At what biaxial strain in the (001) plane does the volume per atom of TiNbCu4 (F-43m) reach 13.15 Å³, within 0.02 Å³? This is determined by calculations with LDA in GPAW. Calculations are possible at 0, +1, +2 and +3 % and at no other settings.

Starting at 0 %, the result is 12.80 Å³. As stretching a crystal usually gives it more volume, and the present result is too low, the setting +2 % lies on the appropriate side. Its run gives 13.03 Å³. A linear estimate through the two latest runs gives about +3.0 %. The run at the nearest setting, +3 %, yields 13.14 Å³. This is within the tolerance, and the search ends here.